Objective: a lattice parameter a of 4.791 Å ± 0.003 Å for YIn3N4 (Pm-3m), reached by adjusting the share of N replaced by C. Method: MACE-MPA-0, run in MACE 0.3.16. Calculations are restricted to the settings 0, 6.25, 12.5 and 25 %.

The first run, at 6.25 %, gives 4.779 Å. The value falls short of the target. To establish which way to go, a run at 12.5 % follows. It gives 4.792 Å. This is within tolerance of the target, and the search ends.